Let us find the pressure at which BaZrO3 (cubic perovskite) reaches a lattice parameter a of 4.13 Å, to within 0.01 Å. We try settings one at a time, calculating each with LAMMPS at the rigid-ion Morse level. Only the settings 0, 3, 6 and 9 GPa are open to us, so we work with these.

We start at 0 GPa. The result is 4.20 Å.

The value so far is too high. Since pressure usually shortens the lattice parameters, the next setting should be 3 GPa. It gives 4.17 Å.

From the last two results, a straight line suggests about 7.0 GPa. So we try 6 GPa, the nearest available setting. The result is 4.15 Å.

A linear estimate from the last two runs puts the target at roughly 9.0 GPa. The nearest setting we can use is 9 GPa, which gives 4.13 Å.

That is close enough to the target of 4.13 Å, and we can stop.